At which share of Cl replaced by Br does the formation energy of TiCl4 (C2/c) reach −1.5259 eV/atom, within 0.0100 eV/atom? Calculations with PBE+D3(BJ) in VASP answer this. Only the settings 0, 25, 50, 75 and 100 % are available for a run, and the search stays within them.

The first run, at 100 %, gives −1.3970 eV/atom. The search starts at the end of the available range, but the value there is too high. As a result, every remaining candidate lies on one side, and 50 % comes next. It yields −1.5226 eV/atom. This meets the target of −1.5259 eV/atom within the tolerance, after two runs in total.